Exercise: at which biaxial strain in the (0001) plane does the in-plane stress of MnCoSn2O6 (R3) reach 5.68 GPa, within 0.50 GPa? We answer this with CHGNet 0.3.0 calculations in the chgnet package. Consider only -3, -1.5, +1.5 and +3 %, since runs at any other setting are not possible here.

We begin at −1.5 % and obtain −2.65 GPa. The current result is too low. It is known that more stretching needs more tensile stress. The search therefore moves to +3 %, which gives 5.48 GPa. Since this agrees with the target 5.68 GPa within the tolerance, the search stops here.